Using PBEsol in the unnamed code, we search for the pressure at which the volume per atom of CuPt (R-3m) equals 12.90 Å³ to within 0.03 Å³. The only settings at which we can run the calculation are -2, -1, 0, 0.3, 0.7, 1.5, 3, 5, 7.5 and 10 GPa.

We begin at 0 GPa, where the calculation yields 13.40 Å³. To correct a value that is too high, we use the fact that pressure lowers the volume per atom. It points to 0.7 GPa as the next setting, for which we find 13.36 Å³. Since the last step helped but did not reach the target, we go further, to 1.5 GPa, where the calculation gives 13.31 Å³. Fitting a straight line to the last two points, we expect the target at about 8.06 GPa, so the next run is at 7.5 GPa, the nearest available setting. It yields 13.00 Å³. A straight line through the last two runs reaches the target at about 9.44 GPa. The nearest available setting is 10 GPa, which gives 12.88 Å³. That falls within the tolerance, so no further runs are needed, and the search is complete after five runs.